Using PBEsol in VASP, we look for the biaxial strain in the (010) plane that brings the density of VCoO4 (Cmmm) to 5.355 g/cm³, with a tolerance of 0.008 g/cm³. The available settings are limited to -1, -0.5, 0, +0.5 and +1 %.

Our first try is at +0.5 %, which gives 5.316 g/cm³.

Our current value is too low, and stretching a crystal usually lowers its density. The search therefore moves to −0.5 %, which gives 5.401 g/cm³.

A straight line through the last two runs reaches the target at about +0.04 %. The nearest setting available is 0 %, which gives 5.358 g/cm³.

This lies within the tolerance around the target of 5.355 g/cm³, and the search stops after three runs.